# Solution sheet: biaxial strain in the (001) plane and the density of Ni2PdPtGe4 (Pm)

At which biaxial strain in the (001) plane does the density of Ni2PdPtGe4 (Pm) reach 9.670 g/cm³, within 0.010 g/cm³? Calculations with PET-OMat-S in UPET answer this. The choice of setting is limited to -2, -1, 0, +1 and +2 %.

The first run is at 0 %. It gives 9.602 g/cm³. The current value is too low. Physics tells us that stretching a crystal usually lowers its density. This points to -1 %, which gives 9.674 g/cm³. The value lies within the tolerance, so we stop.